The goal is to find the biaxial strain in the (0001) plane that gives AlGa2In2P5 (R3m) a density of 3.94 g/cm³, within 0.01 g/cm³. Calculations with GFN1-xTB in tblite are used for this. Results can be computed for -3.6, -2.4, -1.2 and 0 %, but not for any other setting.

At 0 %, the first run gives 3.88 g/cm³.

So far the result is too low. Since stretching a crystal usually lowers its density, the next setting should be -1.2 %. The run with -1.2 % gives 3.94 g/cm³.

This is within the tolerance. The search is complete.